## Matching a target ionisation energy among films that contain hydrogen

Which of 14 films that contain hydrogen has an ionisation energy of 5.29 eV, within 0.10 eV? The ionisation energy is calculated with PBE in Quantum ESPRESSO, one candidate at a time. The table below collects the band gap for every candidate, as found in earlier calculations.

| candidate | crystal structure | film | band gap (eV) |
|---|---|---|---|
| K2HCl(11-20) | R-3m | 4.3 Å | 3.143 |
| CsH(110) | CsCl type | 16.3 Å | 2.105 |
| Sr4HN2F(11-20) | – | 8 Å, H at the surface | 0.885 |
| Cd3H2F4(111) | – | 10 Å, H at the surface | 2.184 |
| K2SiHF5(110) | – | 12 Å, H at the surface | 4.738 |
| Li2HIO(001) | Pnma | 9.9 Å | 3.722 |
| AlH3(010) | Pnnm | 7.4 Å | 2.943 |
| ScHO2(010) | Pnma | 4.9 Å | 3.334 |
| Rb5H4Cl(001) | I4/mmm | 6.2 Å | 2.782 |
| Si4H(111) | – | 13 Å, H-capped, H at the surface | 1.009 |
| MgH2(100) | rutile | 6.8 Å | 3.224 |
| AlCuH4(100) | Cmmm | 5.9 Å | 0.636 |
| LiCuHBr(11-20) | R3m | 7.5 Å | 2.550 |
| CaH2(100) | Pnma | 8.9 Å | 3.166 |

For films that contain hydrogen, earlier results suggest that band gap and ionisation energy rise together: a larger band gap usually means a higher ionisation energy. This is how the candidates are chosen. The first candidate is K2HCl(11-20), with an ionisation energy of 4.10 eV. Below the target. Next is K2SiHF5(110), with a band gap of 4.738 eV, which is larger. The calculation gives 5.87 eV. Above the target. Next is Li2HIO(001), with a band gap of 3.722 eV, which is smaller. The calculation gives 5.75 eV. Since the value lies above the target, we take ScHO2(010), whose band gap is smaller at 3.334 eV. Its result is 5.29 eV. This crystal is the one that was looked for, so the search stops here.